We look for a crystal among 11 films with (100) faces that contain phosphorus whose electron affinity is 4.71 eV, within 0.05 eV. The electron affinity is calculated with PBEsol, using VASP, for one candidate after the other.

We start from the band gap of each candidate, which earlier calculations have already provided:

| candidate | crystal structure | film | band gap (eV) |
|---|---|---|---|
| Al2GaP2N(100) | Imm2 | 3.6 Å | 1.227 |
| Ag3PS4(100) | Pmn2_1 | 15.1 Å | 1.573 |
| Al2InP3(100) | Imm2 | 5.9 Å | 0.525 |
| Al2BAsP2(100) | Imm2 | 5.5 Å | 0.176 |
| AlIn2P3(100) | I-4m2 | 8.1 Å | 1.197 |
| AlInP2(100) | Pmn2_1 | 4.0 Å | 2.042 |
| LiMnPO4(100) | I-4 | 7.2 Å | 1.607 |
| In5Sb2P3(100) | I-4m2 | 4.3 Å | 0.989 |
| InB2P3(100) | Imm2 | 6.8 Å | 0.638 |
| GaIn2P3(100) | Imm2 | 4.0 Å | 1.733 |
| CsTlP2S6(100) | Imm2 | 7.1 Å | 1.767 |

In earlier results for films with (100) faces that contain phosphorus, the band gap and the electron affinity mostly move in opposite directions, so a larger band gap points to a smaller electron affinity. This guides the choice.

For LiMnPO4(100), the first candidate, the calculated electron affinity is 4.05 eV. Too low. The next choice is In5Sb2P3(100), with a smaller band gap of 0.989 eV, and it yields 3.79 eV. Here the rule of thumb fails: the result for In5Sb2P3(100) lies further from the target. Other things besides the band gap matter, and we go on. Since the result is below the target, we look for a smaller band gap. Al2BAsP2(100), at 0.176 eV, gives 5.23 eV. The linear estimate from the last two results is a band gap of about 0.470 eV. The closest remaining candidate is Al2InP3(100), with 0.525 eV, and it yields 5.01 eV. Too high. The next choice is InB2P3(100), with a larger band gap of 0.638 eV, and it yields 4.68 eV. The search ends here, as this crystal matches what we were looking for.